Calculations with PET-OMAD-S+D3(BJ) in UPET are used to locate the pressure at which Mo4Se7S (Cm) has a change in volume per atom of −4.747 %, within 0.200 %. Calculations are available only at 1, 2, 3 and 4 GPa.

The first run, at 3 GPa, gives −3.752 %. The value exceeds the target, but one run alone does not reveal the direction to go. A second run at 1 GPa gives −1.411 %. From a linear estimate through the last two points, the target lies at about 3.9 GPa. The next run therefore uses 4 GPa and gives −4.775 %. This satisfies the tolerance around the target −4.747 %, and the search concludes after three runs.